### Formation energy among crystals that contain aluminium

Among 16 crystals that contain aluminium, find one with a formation energy of -1.3076 eV/atom to within 0.1000 eV/atom. Each candidate needs its own SevenNet-0 calculation in SevenNet. From earlier calculations we have the volume per atom of all candidates. The table lists them.

| candidate | structure | volume per atom (Å³) |
|---|---|---|
| Al3InCd2O8 | Cm | 11.801 |
| AlGaInSb3 | Imm2 | 32.256 |
| AlGa2Ag3Se6 | C2 | 25.651 |
| AlFe | CsCl type | 11.827 |
| TiAl2Ir | I-4m2 | 14.945 |
| AlGa2SbN2 | P3m1 | 16.469 |
| Al8Co | I4/mmm | 15.352 |
| AlCo2Mo | P4/mmm | 12.286 |
| ZrAlC2 | R-3m | 11.527 |
| AlGa2In2As5 | R3m | 26.055 |
| AlInCu2O4 | P2/m | 12.234 |
| LaAlO3 | I4/mcm | 11.133 |
| ScAl2N3 | I-4m2 | 11.877 |
| ScAlIn2O6 | P-6m2 | 12.283 |
| Al5BN6 | P3m1 | 9.898 |
| Al3GaO6 | R3 | 9.063 |

Among crystals that contain aluminium, a larger volume per atom mostly goes with a higher formation energy. We use this to choose the next candidate.

The first candidate is AlGa2Ag3Se6. Its formation energy comes out at -0.5006 eV/atom.

This is above the target. Next comes AlGa2SbN2, whose volume per atom is smaller: 16.469 Å³. It gives -0.3574 eV/atom.

Against the rule of thumb, AlGa2SbN2 takes us further from the target. The volume per atom is clearly not the only factor. We keep going. A smaller volume per atom should bring the value down. So we try Al5BN6, at 9.898 Å³. The result is -1.2540 eV/atom.

That is the crystal we wanted. It took three runs.